We ask at which strain along [010] under uniaxial stress the volume per atom of Ti2Pt2SiGe (Pmn2_1) reaches 15.26 Å³, within 0.01 Å³, and answer this with r2SCAN calculations in VASP 6.6.1. Calculations are available only at the following settings: -1, -0.5, 0, +0.5 and +1 %.

The search opens with a run at 0 %, which gives 15.19 Å³. The current value is too low, and the physics offers a clear guide here: stretching a crystal usually gives it more volume. Following this, the search turns to +0.5 %, where the value is 15.22 Å³.

The last two runs, joined by a straight line, point to roughly +1.17 %. At +1 %, the closest setting available, the value is 15.26 Å³. This result, 15.26 Å³ at +1 %, is within the tolerance, so +1 % is the answer.